### Ionisation energy among films with (001) faces

Question: which of 12 films with (001) faces has an ionisation energy of 6.108 eV, within 0.100 eV? The ionisation energy is calculated with PBEsol in the unnamed plane-wave code, one candidate at a time.

From earlier calculations, the mean nearest-neighbour distance is known for every candidate. It is listed below.

| candidate | crystal structure | film | mean nearest-neighbour distance (Å) |
|---|---|---|---|
| TiSiO4(001) | P2_1 | 4.8 Å | 1.646 |
| Sr5TeSe4(001) | I4/m | 9.4 Å | 3.077 |
| Cs2O(001) | Pnnm | 6.3 Å | 2.698 |
| Li3Cu2Br5(001) | – | 14 Å, Cu at the surface | 2.572 |
| LiCu2F5(001) | Cmcm | 4.9 Å | 1.873 |
| Ti3O5(001) | Cmcm | 5.0 Å | 1.850 |
| Na3SbSe4(001) | I-43m | 11.1 Å | 2.692 |
| ZnSnO3(001) | C2/m | 17.6 Å | 1.949 |
| PbTe(001) | rock salt | 16.1 Å | 3.112 |
| LiAlO2(001) | P4_12_12 | 7.8 Å | 1.756 |
| FeSbTe(001) | P2_1/c | 17.6 Å | 2.472 |
| PtI2(001) | P2_1/c | 6.8 Å | 2.607 |

The choice rests on earlier results for films with (001) faces. In these, the ionisation energy mostly falls as the mean nearest-neighbour distance rises.

The first candidate is Sr5TeSe4(001). Its ionisation energy comes out at 4.505 eV.

The last result is too low. So a crystal with a smaller mean nearest-neighbour distance is next: FeSbTe(001), with 2.472 Å. It gives 4.666 eV.

The result is below the target. So the next pick is ZnSnO3(001), with a smaller mean nearest-neighbour distance of 1.949 Å. It gives 7.721 eV.

After three runs, no crystal was found. The wanted crystal should have a mean nearest-neighbour distance from 1.949 Å to 2.472 Å. This follows from the results and from the rule that guided the search. None of the remaining candidates falls in that window. The nearest value came from FeSbTe(001): 4.666 eV.